### Finding the strain along [0001] under uniaxial stress at which Ta2WN3 (P-6) reaches a given density

At which strain along [0001] under uniaxial stress does the density of Ta2WN3 (P-6) reach 14.802 g/cm³, within 0.008 g/cm³? PET-OMAD-S calculations in UPET answer this. Calculations are available only at the following settings: -2.25, -1.5, -0.75 and 0 %.

The search begins at 0 %, with a result of 14.748 g/cm³. Because stretching a crystal usually lowers its density and the value so far is too low, -1.5 % is the setting to try next. It gives 14.857 g/cm³. Drawing a straight line through the last two results puts the target near -0.74 %. At -0.75 %, the nearest setting, the value is 14.803 g/cm³. The value falls inside the tolerance around the target, 14.802 g/cm³, and the search ends.